What thickness of a hydrogen-capped film with (11-20) faces gives SiC (wurtzite) an ionisation energy of 5.252 eV, within 0.020 eV? r2SCAN calculations in GPAW provide the answer. The choice is limited to 4.6, 6.2, 7.7 and 9.2 Å, since runs are possible only there.

The first run, at 4.6 Å, gives 5.685 eV. At the first setting, which lies at one end of those available, the value is too high. It follows that the next candidate is 7.7 Å. This run gives 5.339 eV. Right direction, not far enough: the next run, at 9.2 Å, gives 5.259 eV. This meets the target of 5.252 eV within the tolerance after three runs.

The following table gives every run in the sequence in which it was carried out.

| thickness (Å) | ionisation energy (eV) |
|---|---|
| 4.6 | 5.685 |
| 7.7 | 5.339 |
| 9.2 | 5.259 |